Determination of the share of Ti replaced by Cr that yields a prescribed density in Ti2CuS4 (spinel)

Calculations with SevenNet-0 in SevenNet 0.13.0 are used to find the share of Ti replaced by Cr for which Ti2CuS4 (spinel) attains a density of 3.85 g/cm³, to within 0.02 g/cm³. The settings considered here are restricted to 0, 25, 50, 75 and 100 %.

Starting at 75 %, the calculation gives 4.01 g/cm³. As the value lies above the target and one run alone does not indicate the trend, 100 % is tried next, giving 4.11 g/cm³. A straight line through the last two runs reaches the target at about 35 %. The nearest available setting, 25 %, gives 3.85 g/cm³. This lies within the tolerance, and the search was concluded after three runs.